The task is to find the biaxial strain in its plane at which In2GeTe4 (single layer) has a mean nearest-neighbour distance of 2.8910 Å. A result within 0.0020 Å counts. We use PET-MAD-S 1.6 in UPET. The answer must come from the settings we can actually run. Those are -1.5, -0.75, 0, +0.75 and +1.5 %, and only those.

Run one, at 0 %, gives 2.9063 Å. We are too high at the moment. Recall that stretching a crystal usually moves its atoms apart. This points us to -1.5 %, which gives 2.8900 Å. That is within the tolerance, so the search ends. Between the runs, interpolation places exactly 2.8910 Å near -1.408 %.